This section describes a search among 10 films that contain oxygen for one whose minimum direct gap equals 1.95 eV, within 0.05 eV. Each candidate is calculated individually with PBE+D3(BJ) in CP2K 2026.2. The following table gives the mean nearest-neighbour distance of each candidate, taken from previous calculations.

\begin{tabular}{lrrr}
\hline
candidate & crystal structure & film & mean nearest-neighbour distance (Å) \\
\hline
In2O3(0001) & R-3c & 9.8 Å & 2.11 \\
SiO2(0001) & P3\_221 & 5.5 Å & 1.58 \\
Zn3SO2(100) & Imm2 & 6.9 Å & 1.99 \\
In2Si2O7(110) & C2/m & 5.1 Å & 1.73 \\
SnO2(100) & rutile & 7.2 Å & 2.06 \\
Ga2SiGeO7(010) & Cm & 8.1 Å & 1.75 \\
GeSnO4(100) & P-42\_1m & 9.2 Å & 1.92 \\
Bi2TeO2(101) & I4/mmm & 11.3 Å & 2.45 \\
CeO2(111) & fluorite & 9.5 Å & 2.35 \\
AlGaO3(10-11) & R-3 & 8.1 Å & 1.81 \\
\hline
\end{tabular}

In earlier results for films that contain oxygen, those with a larger mean nearest-neighbour distance have mostly shown a smaller minimum direct gap. The search makes use of this relation when selecting candidates. The first candidate is Zn3SO2(100), whose minimum direct gap comes out as 1.85 eV. The value lies below the target. The search therefore moves to GeSnO4(100), whose mean nearest-neighbour distance of 1.92 Å is smaller, and obtains 1.30 eV. For GeSnO4(100), the value departs from the target rather than approaching it. This indicates that other factors besides the mean nearest-neighbour distance play a role. The search goes on. As the result is too low, a candidate with a smaller mean nearest-neighbour distance is taken next. For In2Si2O7(110) (1.73 Å), the calculation gives 1.97 eV. This crystal is therefore the one sought, and the search ends after three runs.